## Pressure as a means of setting the volume per atom of SnAsF (half-Heusler)

This study seeks the pressure that brings the volume per atom of SnAsF (half-Heusler) to 18.987 Å³, within 0.070 Å³, by means of PBE calculations with CP2K. Runs could be performed exclusively at 0, 1.5, 3 and 6 GPa, and no intermediate settings were considered.

An initial calculation at 0 GPa yields 20.401 Å³. The current value is too high. As pressure lowers the volume per atom, the appropriate next setting is 1.5 GPa, for which the calculation returned 19.985 Å³. A linear estimate based on the last two runs places the target near 5.1 GPa. The closest available setting is 6 GPa, which yields 18.964 Å³. This value lies within the tolerance, and the search therefore ends after three runs.

The following table summarises all runs in the order in which they were performed.

```
pressure (GPa)	volume per atom (Å³)
0	20.401
1.5	19.985
6	18.964
```